# Finding the pressure that gives CdAu2Pt2Ge (P-6m2) a chosen density

The aim here is to find the pressure at which the density of CdAu2Pt2Ge (P-6m2) reaches 15.69 g/cm³, to within 0.02 g/cm³. This was done with calculations using PBE in SIESTA. The calculations were limited to the settings 0, 1.5, 3 and 4.5 GPa. Any answer therefore refers to one of these values rather than to a point in between.

The search began with a run at 0 GPa, giving 15.27 g/cm³. It is known that pressure raises the density. As the result up to this point was too low, this pointed towards 3 GPa, which gave 15.57 g/cm³. A linear estimate from the last two runs puts the target at roughly 4.2 GPa, so the next run was at 4.5 GPa, the closest setting available. It gives 15.70 g/cm³. As this falls within the tolerance, no further runs were needed.